LaTi2BiO6 (P4/mmm): finding the pressure that gives a target mean nearest-neighbour distance

To find the pressure at which LaTi2BiO6 (P4/mmm) has a mean nearest-neighbour distance of 2.1399 Å, within 0.0020 Å, a series of LAK calculations was run in VASP. Runs can be performed at 0, 4, 8 and 12 GPa, and at no settings in between.

At 0 GPa, the first calculation gives a value of 2.1533 Å. At this point the result is too high. It is known that pressure usually brings the atoms closer together. This points the search toward 8 GPa, where the value is 2.1254 Å. A linear estimate from the last two results places the target near 3.8 GPa, so the next run is at 4 GPa, the closest available setting. It yields 2.1387 Å. This is within the tolerance of the target, so the search ends here.

The following table gathers every run from the preceding description, in chronological order.

```json
[
  {"pressure (GPa)": 0, "mean nearest-neighbour distance (Å)": 2.1533},
  {"pressure (GPa)": 8, "mean nearest-neighbour distance (Å)": 2.1254},
  {"pressure (GPa)": 4, "mean nearest-neighbour distance (Å)": 2.1387}
]
```